We have 11 crystals of space group Cmmm. We want one with a maximum zone-centre phonon frequency without LO shift of 369 cm⁻¹, give or take 20 cm⁻¹. Each candidate is calculated in turn, using MACE-MPA-0 in MACE. We already know the volume per atom of every candidate from earlier calculations. Here they are.

\begin{tabular}{lr}
\hline
candidate & volume per atom (Å³) \\
\hline
TiAl2W & 15.64 \\
Ba2CaNb3O9 & 13.90 \\
BiSbO4 & 14.74 \\
TiNbO4 & 11.53 \\
TaRu3O8 & 11.22 \\
LuTaO4 & 12.95 \\
Ba3Ti2NbO9 & 13.60 \\
ZrHf2N & 17.67 \\
Ca3ZnO4 & 13.13 \\
NbCrSe4 & 22.45 \\
Ta5MoC6 & 11.09 \\
\hline
\end{tabular}

Among crystals of space group Cmmm, a larger volume per atom mostly goes with a lower maximum zone-centre phonon frequency without LO shift. This guides our choice. The first candidate is TaRu3O8. Its maximum zone-centre phonon frequency without LO shift comes out at 664 cm⁻¹. Too high, so the next pick has a larger volume per atom. That is ZrHf2N, at 17.67 Å³, and it comes out at 401 cm⁻¹. Since the value exceeds the target, the next candidate should have a larger volume per atom. This is NbCrSe4, at 22.45 Å³, which yields 215 cm⁻¹. After three runs, the search stops here. The results so far and the search rule point to a volume per atom between 17.67 Å³ and 22.45 Å³. None of the untried candidates has a value in that range. The closest result was that of ZrHf2N, at 401 cm⁻¹.